Biaxial strain in the (0001) plane as a handle on the density of states near the Fermi level of GeSb2Te4 (R-3m)

Let's find, for GeSb2Te4 (R-3m), the biaxial strain in the (0001) plane at which the density of states near the Fermi level is 0.44 states/eV per atom, allowing 0.01 states/eV per atom either way. The calculations are done with r2SCAN in VASP. Here the choice is fixed in advance: a run is possible at 0, +1.5, +3 and +4.5 % and at no other setting.

Our first run is at 0 %, and it returns 0.33 states/eV per atom. Look at where we started: an end of the range, and the value was already too low. Only one direction is left, so we go to +1.5 %, which gives 0.39 states/eV per atom.

From a linear estimate based on the last two runs, the target should be near +2.8 %, so the next run is at +3 %, the nearest available, giving 0.45 states/eV per atom. This one meets the target, since +3 % gives 0.45 states/eV per atom, and we needed three runs to get there.